The question now is which of 11 crystals with the zinc-blende structure has a maximum zone-centre phonon frequency without LO shift of 160.24 cm⁻¹, to within 20.00 cm⁻¹. I calculate the maximum zone-centre phonon frequency without LO shift with PW91 in VASP 6.6.1, one candidate at a time. What I have to start with is the mean atomic mass of each candidate, listed below.

```
candidate,mean atomic mass (u)
SiC,20.0
InSb,118.3
AlSb,74.4
NbN,53.5
GaSb,95.7
GaP,50.3
AlN,20.5
ZrN,52.6
VN,32.5
GaN,41.9
CdTe,120.0
```

For crystals with the zinc-blende structure, I know from earlier results that the maximum zone-centre phonon frequency without LO shift mostly falls as the mean atomic mass rises. Where I need a lower maximum zone-centre phonon frequency without LO shift, I pick a candidate whose mean atomic mass is higher.

I start with ZrN, whose maximum zone-centre phonon frequency without LO shift comes out at 463.93 cm⁻¹.

The result is too high. The next candidate should have a higher mean atomic mass, so I take GaSb, with 95.7 u, and obtain 209.71 cm⁻¹.

That is too high, so I turn to a crystal with a higher mean atomic mass: InSb, at 118.3 u. It gives 164.54 cm⁻¹.

The result lies within the tolerance of the target, which makes this the crystal I wanted.